# Identification of a crystal with the required density among crystals of space group Imm2

Among 11 crystals of space group Imm2, one with a density of 4.950 g/cm³ within 0.100 g/cm³ is searched for. Each candidate is calculated in turn with LDA using CP2K 2026.2. The candidates are listed with their known mean atomic mass.

| candidate | mean atomic mass (u) |
|---|---|
| Cu2GeSe3 | 72.8 |
| Si3Ge3Sn4 | 77.7 |
| Mg5ZnCdSe7 | 60.9 |
| GaInBAs3 | 70.0 |
| Al3AsP2 | 36.3 |
| Ga3AsP2 | 57.7 |
| In5As3P2 | 86.1 |
| VMo3S8 | 49.6 |
| Si8GeC | 30.9 |
| In3Sb2As | 110.5 |
| Cd3Se2S | 87.9 |

In choosing among the candidates, use is made of the observation that, for crystals of space group Imm2, a higher mean atomic mass mostly goes with a higher density. A density of 5.825 g/cm³ is obtained for Cu2GeSe3, the first candidate. Since the value is too high, VMo3S8 is calculated next for its lower mean atomic mass of 49.6 u. The result is 4.966 g/cm³. The crystal sought is thus identified after two runs.